At which biaxial strain in the (100) plane does the in-plane stress of Ti3NbSi4 (Pmmm) reach -3.5 GPa, within 0.4 GPa? Calculations with PET-MAD-S 1.6 in UPET 0.3.1 answer this. Only the settings -1.5, -0.75, +0.75 and +1.5 % are available for a run, and the search stays within them.

At +0.75 %, the first calculation yields 2.0 GPa. At this point the value is too high. The next run uses -0.75 %, because more stretching needs more tensile stress, and it gives -1.7 GPa. The last two runs, joined by a straight line, point to about -1.48 %. At -1.5 %, the nearest available setting, we find -3.6 GPa. This meets the target of -3.5 GPa within the tolerance, after three runs in total.